### Finding a target effective electron mass within crystals of space group Amm2

The task is to find, among 10 crystals of space group Amm2, a crystal whose effective electron mass is 0.61 mₑ, within 0.02 mₑ. Each candidate is calculated in turn with PBEsol as implemented in SIESTA 5.4.2.

For each candidate, the band gap from earlier calculations is given in the table below.

| candidate | band gap (eV) |
|---|---|
| Sr2ZrTiO6 | 2.7 |
| SrCaLi4Nb4O14 | 1.9 |
| Ba2SrTi3O9 | 2.0 |
| BaZr2PbO6 | 3.3 |
| Zr2SiSnO8 | 1.6 |
| Ba2CaZrHf2O9 | 3.4 |
| KLaZr2O6 | 3.0 |
| PbZrO3 | 2.5 |
| SnH5CI3N2 | 0.6 |
| MgZn2CdO4 | 0.7 |

Earlier results for crystals of space group Amm2 show a tendency for the effective electron mass to be larger when the band gap is larger. This is used to guide the selection. We start with BaZr2PbO6, which gives 0.64 mₑ. The result lies above the target. Moving to a smaller band gap, we calculate KLaZr2O6 (band gap 3.0 eV) and find 0.61 mₑ. This value agrees with the target of 0.61 mₑ within the tolerance, so this crystal is the one looked for.